Target: a volume per atom of 17.46 Å³ ± 0.02 Å³ for Ta (bcc), by adjusting the biaxial strain in the (001) plane. Calculations: PBEsol, the unnamed code. Runs are only possible at the settings -1.5, -0.75, 0, +0.75 and +1.5 %.

The search begins at 0 %, with a result of 17.67 Å³. The value so far is too high. Since stretching a crystal usually gives it more volume, the next setting is -0.75 %, which gives 17.56 Å³. From a linear estimate the target lies at about -1.43 %. Running at the nearest setting, -1.5 %, yields 17.46 Å³. This matches the target of 17.46 Å³ within tolerance. The search stops after three runs.